There are 10 crystals of space group I4/mcm to choose from, and the one wanted has a volume per atom of 33.1 Å³, to within 0.9 Å³. Its volume per atom is found by calculations with PBEsol in VASP 6.6.1, done for one candidate after another.

Each candidate's mean atomic mass is known in advance and appears in the table below.

| candidate | mean atomic mass (u) |
|---|---|
| GaSb2 | 104 |
| Al2Au | 84 |
| VN2 | 26 |
| Sr | 88 |
| Bi | 209 |
| CsPb2Br5 | 118 |
| BaMg2N2 | 43 |
| BaZrO3 | 55 |
| Sb | 122 |
| KAg4Br | 92 |

For crystals of space group I4/mcm, previous calculations suggest that a higher mean atomic mass usually goes together with a larger volume per atom. The search made use of this trend.

The first calculation is for KAg4Br and gives 31.7 Å³. This is too low, so the next candidate has a higher mean atomic mass: GaSb2, with 104 u. It gives 24.3 Å³. The result for GaSb2 does not follow the rule of thumb and lies further from the target. This means that other things besides the mean atomic mass play a part, and the search goes on. Since the result is below the target, a crystal with a higher mean atomic mass is chosen next. This is Sb, whose mean atomic mass is 122 u, and it gives 32.5 Å³. This is within the tolerance of the target, so this crystal is the one that was looked for.